**Screening crystals of three elements by band gap**

The task: find one of 10 crystals of three elements whose band gap is 6.071 eV, within 0.200 eV. We calculate candidates one by one with sX-LDA in VASP. Before these calculations we relax all structures with HSE06.

For all candidates the mean atomic mass is known in advance. Here it is:

| candidate | mean atomic mass (u) |
|---|---|
| HfTi3Se8 (P1) | 79.49 |
| HfTiSe4 (Pc) | 90.37 |
| RhSbS (P2_13) | 85.58 |
| Hf3TiSe8 (P1) | 101.26 |
| Ca5TeSe4 (I4/m) | 64.39 |
| YVO4 (I4_1/a) | 33.97 |
| Ga2In3P5 (I-4m2) | 63.88 |
| LaLuO3 (Pnma) | 72.38 |
| Sc2Ge2O7 (C2/m) | 31.56 |
| BaCu2O2 (I4_1/amd) | 59.28 |

Among crystals of three elements, a higher mean atomic mass mostly goes with a smaller band gap, as earlier results show. This guides our next pick. The first candidate is YVO4. Its band gap comes out as 4.497 eV. Too low. Sc2Ge2O7 has a lower mean atomic mass, 31.56 u. Its result is 6.141 eV. That matches the target of 6.071 eV, and we stop here after two runs.